Target: a lattice parameter a of 3.21 Å (tolerance 0.01 Å) for W2Mo2Se5S3 (P3m1), to be reached by adjusting the pressure. Method GFN1-xTB, code tblite 0.8.0. No settings other than 0, 2, 4, 6 and 8 GPa can be run.

A first calculation at 8 GPa yields 3.18 Å. The current value is too low. Since pressure usually shortens the lattice parameters, the next run uses 6 GPa, which gives 3.21 Å. That meets the target of 3.21 Å. Search complete.